**Solving for the biaxial strain in the (0001) plane at which Li4NCl (R-3m) reaches a target minimum direct gap**

We seek the biaxial strain in the (0001) plane at which Li4NCl (R-3m) has a minimum direct gap of 3.14 eV, within 0.01 eV. The calculations use HSE06@PBE in GPAW. The crystal structures were relaxed beforehand with PBEsol. Only the following settings can be computed: -3, -2, -1 and 0 %.

First run: at 0 %, the value is 3.09 eV. An extreme setting was tried first. The value there is too low. Only one direction is left open. Setting -1 % is run next. It yields 3.14 eV. The result is close enough to 3.14 eV. No further run is needed.